## Choosing the biaxial strain in its plane for a target ionisation energy in WTeSe (single layer)

This section looks for the biaxial strain in its plane that brings the ionisation energy of WTeSe (single layer) to 4.956 eV within 0.005 eV. Each run is a PBEsol calculation in GPAW. Calculations are limited to this set: 0, +0.75, +1.5 and +2.25 %.

Our starting point is 0 %, with a result of 4.865 eV.

The first run, at the outermost setting, gave a value that is too low. With that, the search can only move in one direction. Next comes +0.75 %, with a result of 4.893 eV.

A linear estimate from the last two runs points to about +2.44 %. We take +2.25 %, the closest available setting, and get 4.959 eV.

This value is close enough to the target, and we stop after three runs.